**On the biaxial strain in the (110) plane required for a given volume per atom of CoSi (P2_13)**

The question considered here is which biaxial strain in the (110) plane gives CoSi (P2_13) a volume per atom of 10.44 Å³, to within 0.04 Å³. It is answered with PBEsol calculations carried out in VASP 6.6.1. The set of settings at which calculations were possible is limited to -3, -1.5, 0, +1.5 and +3 %.

The search begins at -1.5 %, where the value obtained is 10.36 Å³. The value obtained so far is too low. Since stretching a crystal usually gives it more volume, the next run uses 0 %, which gives 10.55 Å³. The search ends without a suitable setting. Although 10.44 Å³ lies between the results for -1.5 % and 0 %, which are adjacent among the available settings, both fall outside the tolerance. Of these, -1.5 % comes closest, giving 10.36 Å³, and a straight line between the two results would reach the target near -0.9 %.